The task is to find a crystal with a band gap of 1.7 eV, within 0.1 eV, among 9 crystals of space group P2/m. The band gap of each candidate is computed separately with G0W0@PBEsol in VASP. These calculations start from structures relaxed with PBEsol. Each candidate's mean atomic mass, known in advance, is given below.

| candidate | mean atomic mass (u) |
|---|---|
| ScAlIn2N4 | 45 |
| GaInCu2O4 | 47 |
| Y2ScInN4 | 49 |
| GaInAg2O4 | 58 |
| ZrSiGe2O8 | 33 |
| Hf2SiGeO8 | 49 |
| CaY2Te2Se2 | 90 |
| CaY2Te4 | 104 |
| ZrSi3O8 | 25 |

In earlier results for crystals of space group P2/m, crystals with a higher mean atomic mass mostly have a smaller band gap. This rule, which applies to crystals of space group P2/m, directs the search.

A first calculation, for CaY2Te4, yields a band gap of 1.4 eV. The result falls short of the target. We therefore choose GaInAg2O4, whose mean atomic mass is lower (58 u), and obtain 1.5 eV. The result is below target, so a lower mean atomic mass is called for. Y2ScInN4 has 49 u and comes out at 1.5 eV. This is too low, so a crystal with a lower mean atomic mass is tried next: ScAlIn2N4, whose mean atomic mass is 45 u. It gives 1.7 eV. ScAlIn2N4 meets the target with 1.7 eV. The search took four runs.